Finding the biaxial strain in its plane at which MoSeS (single layer) reaches a given mean nearest-neighbour distance

In this exercise we look for the biaxial strain in its plane at which MoSeS (single layer) has a mean nearest-neighbour distance of 2.436 Å, within 0.001 Å. The calculations are done with PET-OMAD-S in UPET 0.3.1. Only the settings -2, -1, 0, +1 and +2 % are open to calculation, so the search proceeds over this list alone.

A first calculation at 0 % yields 2.429 Å. So far the value is too low. Since stretching a crystal usually moves its atoms apart, the next setting should lie on the side that corrects this, and we therefore try +1 %, which gives 2.436 Å. Since this is close enough to the target of 2.436 Å, no further runs are needed.